Search of crystals of space group I-4m2 for a wanted volume per atom

The question was which of 13 crystals of space group I-4m2 has a volume per atom of 22.758 Å³, within 0.400 Å³. The volume per atom was calculated with PET-OMAD-S in UPET, for one candidate at a time.

For each candidate, the mean atomic mass, which was known beforehand, is given in the following table.

| candidate | mean atomic mass (u) |
|---|---|
| Zn8Te4SeS3 | 75.5 |
| KLiZnS2 | 35.1 |
| AlIn6P7 | 66.6 |
| Cd4HgS5 | 81.1 |
| ScInSe3 | 79.3 |
| BeHg2SeS2 | 92.2 |
| InSi | 71.5 |
| AlIn2SbAs2 | 88.0 |
| NbAl2Ru | 62.0 |
| Al7SbAs6 | 54.3 |
| Si2Ge3Pb | 80.2 |
| ScGeSbS4 | 52.5 |
| TiNbCN | 41.7 |

Among crystals of space group I-4m2, earlier results indicate that the volume per atom is mostly larger where the mean atomic mass is higher. This served as a guide in the search. For InSi, the first candidate, the volume per atom came out as 20.749 Å³. Too low, so the search moved to a higher mean atomic mass, choosing ScInSe3 at 79.3 u. It gave 25.790 Å³. From a straight line through the last two results, a mean atomic mass of about 74.6 u would be needed. Zn8Te4SeS3, with 75.5 u, is the closest of those left and gave 23.806 Å³. Based on the runs so far and the rule that guided them, a mean atomic mass between 71.5 u and 75.5 u would be required. None of the remaining candidates lies in that interval, so the search has been ended. Zn8Te4SeS3 came closest, at 23.806 Å³.